Which of 12 crystals that contain iron has a longitudinal speed of sound of 4.4 km/s, within 0.1 km/s? The longitudinal speed of sound is calculated for one candidate at a time with PET-OMat-S in UPET.

Earlier calculations give the following volumes per atom for the candidates.

\begin{tabular}{lrr}
\hline
candidate & structure & volume per atom (Å³) \\
\hline
Fe2WMoO8 & P2 & 11.7 \\
In12FeOs3 & Amm2 & 22.8 \\
FeCoNi2 & P4mm & 11.0 \\
TmInFe2 & Heusler & 17.2 \\
FePtB2 & Pmc2\_1 & 9.5 \\
MnFeNi2 & Imm2 & 11.0 \\
CaFeSbF & P4/nmm & 18.2 \\
Fe3Ni4Pt & Pmmm & 11.9 \\
FeRu & P4/mmm & 12.2 \\
Fe2Ni4PdPt & Pmm2 & 12.3 \\
FeCo2Ni & I-4m2 & 11.0 \\
Fe3SnC & Pm-3m & 11.2 \\
\hline
\end{tabular}

Earlier results for crystals that contain iron show that those with a larger volume per atom mostly have a lower longitudinal speed of sound, which guides the choice of candidates.

The first candidate, TmInFe2, gives a longitudinal speed of sound of 3.1 km/s.

Too low, so the search turns to a smaller volume per atom, choosing Fe2WMoO8 (11.7 Å³), which gives 5.6 km/s.

Too high, so the search turns to a larger volume per atom, choosing Fe2Ni4PdPt (12.3 Å³), which gives 4.7 km/s.

No untried candidate has a volume per atom between 12.3 Å³ and 17.2 Å³, the interval in which the sought crystal is expected to lie according to the results so far and the rule guiding the search. The search therefore closed with Fe2Ni4PdPt as the closest case, at 4.7 km/s.